**A prescribed band gap for S (P3_121) and the biaxial strain in the (11-20) plane required to reach it**

For S (P3_121), the biaxial strain in the (11-20) plane is sought at which the band gap amounts to 1.46 eV, with a tolerance of 0.01 eV. Calculations with PBE+D4 in CP2K serve to find it. The settings open to calculation are restricted to 0, +0.8, +1.6 and +2.4 %.

The starting point is +0.8 %, for which 1.50 eV is found. The result lies above the target, and one run does not indicate the direction of change. A second run is therefore made at +1.6 %, giving 1.43 eV. Although the results for the neighbouring settings +0.8 % and +1.6 % lie on either side of the target of 1.46 eV, both fall outside the tolerance. The best available result is therefore that for +1.6 %, namely 1.43 eV. If the result is assumed to vary linearly between +0.8 % and +1.6 %, the target corresponds to about +1.26 %.